I searched for the strain along [010] under uniaxial stress at which the volume per atom of WMo3Te8 (Pm) comes to 24.32 Å³, with a tolerance of 0.01 Å³, running PBE+D3(BJ) in VASP 6.6.1. The only settings I can do runs at are -0.5, 0, +0.5 and +1 %.

First I tried +1 %. That gives 24.45 Å³. The result so far is too high, and stretching a crystal usually gives it more volume. That points to 0 %, and the run there gave 24.36 Å³. Linearly, the last two runs point to about −0.44 %. I used −0.5 %, the nearest available setting, which comes out at 24.32 Å³. That falls inside the tolerance, and the search took three runs in total.